# ZnS (zinc blende): heat capacity at 300 K as controlled by pressure

Target: a heat capacity at 300 K of 22.37 J/(K·mol of atoms) ± 0.04 J/(K·mol of atoms) for ZnS (zinc blende). The setting varied is pressure, and each run is a PET-OMAD-S calculation in UPET. The available settings are limited to 0, 2.5, 5, 7.5 and 10 GPa.

A first calculation at 0 GPa returns 22.61 J/(K·mol of atoms). The first run used a setting at one end of the available range, and its value was too high. Only settings on one side therefore remain, and the next is 5 GPa, which gives 22.16 J/(K·mol of atoms). On a straight-line estimate the target falls at about 2.7 GPa, so the next run is at the nearest setting, 2.5 GPa. It gives 22.38 J/(K·mol of atoms). This is within the tolerance of the target, so the search ends here.